Selecting from films with (11-20) faces that contain oxygen by band gap

Among 10 films with (11-20) faces that contain oxygen, we look for a band gap of 2.645 eV, to within 0.100 eV, running PBE in SIESTA for one candidate after another. Each candidate's mean nearest-neighbour distance, known from earlier calculations, is shown in the table.

\begin{tabular}{lrrr}
\hline
candidate & crystal structure & film & mean nearest-neighbour distance (Å) \\
\hline
LaCuO2(11-20) & R-3m & 3.8 Å & 1.9229 \\
CsKO(11-20) & – & 8 Å, K at the surface & 2.5132 \\
LaInCu2O4(11-20) & – & 8 Å, In at the surface & 1.9445 \\
ScInCdO4(11-20) & R3m & 7.0 Å & 2.0952 \\
Ag2O(11-20) & CdI2 type & 12.8 Å & 2.2969 \\
LiNiSO(11-20) & R3m & 4.6 Å & 1.9657 \\
Cs2O(11-20) & – & 8 Å, Cs at the surface & 2.6454 \\
BaSr2PbO4(11-20) & – & 8 Å, Pb at the surface & 2.3654 \\
LiTaO3(11-20) & R3c & 10.3 Å & 1.9098 \\
ZnO(11-20) & wurtzite & 6.6 Å & 1.9323 \\
\hline
\end{tabular}

The choice is guided by earlier results for films with (11-20) faces that contain oxygen: where the mean nearest-neighbour distance is larger, the band gap is mostly smaller. The first candidate is LaInCu2O4(11-20), and its band gap comes out as 1.266 eV. Since the result falls short of the target, LiTaO3(11-20) follows, with a smaller mean nearest-neighbour distance of 1.9098 Å, and yields 3.381 eV. Too high. Turning to a larger mean nearest-neighbour distance, the next candidate is ZnO(11-20) (1.9323 Å), which gives 1.717 eV. Below target, so the search moves to a smaller mean nearest-neighbour distance: LaCuO2(11-20) at 1.9229 Å gives 2.578 eV. With a result matching 2.645 eV, this crystal is the one looked for. It took four runs.